The question here is at which biaxial strain in the (0001) plane the mean nearest-neighbour distance of GeSb2S4 (R3m) reaches 2.6611 Å, within 0.0010 Å. I answered it with rev-vdW-DF2 calculations in VASP 6.6.1. I should say that runs are possible at -1.6, -0.8, 0, +0.8 and +1.6 % and at nothing in between.

I started at −1.6 %, which gave 2.6469 Å.
The value so far is too low. Since stretching a crystal usually moves its atoms apart, the next setting belongs on the side that corrects this, so I tried −0.8 %, which gives 2.6538 Å.
A linear estimate from the last two runs gives about +0.05 %. The next run was therefore at 0 %, the nearest available setting, with a result of 2.6612 Å.
That meets the target within the tolerance, so there was no need to go further. In all, the search used three runs.